Biaxial strain in the (001) plane and the in-plane stress of LaP (rock salt)

We search for the biaxial strain in the (001) plane that brings the in-plane stress of LaP (rock salt) to -2.1 GPa within 0.4 GPa, using RPBE in SIESTA 5.4.2. The available runs cover -2.4, -1.2, +1.2 and +2.4 % and no settings in between.

The first run, at -2.4 %, gives -4.8 GPa.

The current result is too low, and more stretching needs more tensile stress. The search therefore tries -1.2 % next and obtains -2.2 GPa.

The result lies within the tolerance, which ends the search after two runs.